Which of 8 crystals of space group P2_13 that contain sulfur has a linear thermal expansion coefficient at 300 K of 8.5 ×10⁻⁶/K, within 0.2 ×10⁻⁶/K? To answer this, the linear thermal expansion coefficient at 300 K is calculated with PBEsol in VASP 6.6.1 for one candidate after another.

Earlier calculations give the formation energy of each candidate, as listed below.

| candidate | formation energy (eV/atom) |
|---|---|
| NiAsS | -0.42 |
| CoSbS | -0.47 |
| SnSO | -0.89 |
| PdAsS | -0.42 |
| CoAsS | -0.57 |
| ZrSO | -2.62 |
| NiSbS | -0.41 |
| HfSO | -2.67 |

Among crystals of space group P2_13 that contain sulfur, a higher formation energy has mostly gone together with a larger linear thermal expansion coefficient at 300 K in earlier results, and the search uses this to choose the next candidate. Starting with ZrSO, the calculated linear thermal expansion coefficient at 300 K is 5.3 ×10⁻⁶/K. That is too low. A candidate with a higher formation energy is needed, so SnSO (-0.89 eV/atom) comes next and gives 8.6 ×10⁻⁶/K. With this result, the search for a crystal near 8.5 ×10⁻⁶/K is complete.